## Ba3ZrSn2O9 (Cmmm): adjusting biaxial strain in the (001) plane to obtain a required volume per atom

For Ba3ZrSn2O9 (Cmmm), the question is which biaxial strain in the (001) plane yields a volume per atom of 14.71 Å³, within 0.02 Å³. The answer is sought through PBE calculations performed with VASP. Results can be obtained at -2.25, -1.5, -0.75 and 0 %. Intermediate or additional settings are not available.

The first run, at 0 %, gives 14.85 Å³. At this stage the result is too high. It is known that stretching a crystal usually gives it more volume. The search therefore moves to -1.5 %, where the value is 14.55 Å³. A straight line through the last two runs reaches the target at about -0.70 %. The nearest available setting, -0.75 %, gives 14.70 Å³. This meets the target within the tolerance. The search concludes after three runs.